In this part we want to find which of 9 crystals that contain cadmium has a maximum zone-centre phonon frequency without LO shift of 747 cm⁻¹, within 20 cm⁻¹. The maximum zone-centre phonon frequency without LO shift is calculated for one candidate at a time with HSE06 in the unnamed plane-wave code.

For each candidate, the volume per atom is known from previous calculations:

```
candidate	structure	volume per atom (Å³)
La2CdSiO6	R-3	12.3
AlCd2AuSe4	I-42m	26.6
Cd2Si2AsP3	C2	21.9
CdPbS2	P4/mmm	23.5
Cd2SiO4	I4/mmm	10.4
CdSnAsP	R3m	27.2
CdCu2SiTe4	Aem2	28.6
CdSnS2	P4/mmm	22.3
BeCdSi2As4	I-4	21.3
```

Our choice was guided by earlier results for crystals that contain cadmium, where those with a larger volume per atom mostly have a lower maximum zone-centre phonon frequency without LO shift.

First we calculated CdCu2SiTe4: 365 cm⁻¹.

The value is below the target, so we picked BeCdSi2As4, which has a smaller volume per atom (21.3 Å³). Its result is 481 cm⁻¹.

The result is too low. La2CdSiO6, with a volume per atom of 12.3 Å³, is a candidate with a smaller volume per atom, and it gives 740 cm⁻¹.

This matches 747 cm⁻¹ within the tolerance, so the search is over.